## Band gap across films that contain nitrogen

I used LDA in GPAW to find which of 11 films that contain nitrogen reaches a band gap of 1.14 eV. The tolerance was 0.06 eV, and each run covered one candidate. From earlier calculations we have the mean nearest-neighbour distance for each candidate:

| candidate | crystal structure | film | mean nearest-neighbour distance (Å) |
|---|---|---|---|
| NaCNO(11-20) | R3m | 6.9 Å | 1.47 |
| Al2PN(11-20) | P3m1 | 6.9 Å | 1.95 |
| La2Y3N5(001) | – | 12 Å, La at the surface | 2.36 |
| Sc2InN3(110) | I4/mmm | 6.7 Å | 2.18 |
| Y3Sc2N5(001) | – | 12 Å, Sc at the surface | 2.22 |
| HfTiN2(11-20) | P-6m2 | 7.5 Å | 2.05 |
| TaN(11-20) | WC type | 7.3 Å | 2.12 |
| ZrN(10-10) | NiAs type | 10.9 Å | 2.21 |
| WN(11-20) | WC type | 7.1 Å | 2.10 |
| Ge2SiN4(010) | P2_1/m | 7.5 Å | 1.74 |
| SrHfN2(11-20) | R-3m | 6.6 Å | 2.16 |

For films that contain nitrogen, earlier results link the two properties in opposite directions. Those with a larger mean nearest-neighbour distance mostly have a smaller band gap. I picked candidates on that basis.

The first candidate is WN(11-20). Its band gap comes out as 0.00 eV. This falls short. Al2PN(11-20) has a smaller mean nearest-neighbour distance, 1.95 Å, so I tried it next. It gives 1.51 eV. A straight line through the last two results puts the target at a mean nearest-neighbour distance of about 1.99 Å. HfTiN2(11-20) comes nearest among those left, at 2.05 Å. It gives 0.00 eV. I stopped the search after three runs without a match. We were aiming for 1.14 eV. The results and the search rule put the wanted mean nearest-neighbour distance between 1.95 Å and 2.05 Å. No candidate left untried has a mean nearest-neighbour distance in that window. The closest was Al2PN(11-20), with 1.51 eV.